Finding among crystals of space group P4/mmm that contain molybdenum a crystal with a target longitudinal speed of sound

Using PBEsol in Quantum ESPRESSO, we calculated the longitudinal speed of sound of one candidate at a time, looking among 14 crystals of space group P4/mmm that contain molybdenum for a value of 5.573 km/s within 0.100 km/s.

The table below listed the candidates with their mean atomic mass, which was known before the search began.

| candidate | mean atomic mass (u) |
|---|---|
| AgMo3 | 98.93 |
| ZrMoCN | 53.30 |
| TaMo3 | 117.20 |
| PtWMo2 | 142.71 |
| TaMoC2 | 75.23 |
| TiMo3 | 83.93 |
| NiMo | 77.32 |
| TaW2Mo | 161.15 |
| TiMoN2 | 42.96 |
| Ti2RuMo | 73.19 |
| NbMo3 | 95.19 |
| TaNbMo2 | 116.44 |
| TiRu6Mo | 93.78 |
| WMo3 | 117.92 |

For crystals of space group P4/mmm that contain molybdenum, earlier results indicated that a higher mean atomic mass mostly went with a lower longitudinal speed of sound. We used this to choose among the candidates.

We began with ZrMoCN and obtained 8.165 km/s.

Since the last result was too high, a candidate with a higher mean atomic mass was taken. For PtWMo2 (142.71 u), 5.520 km/s was obtained.

This crystal fell within the tolerance, so the search was complete after two runs.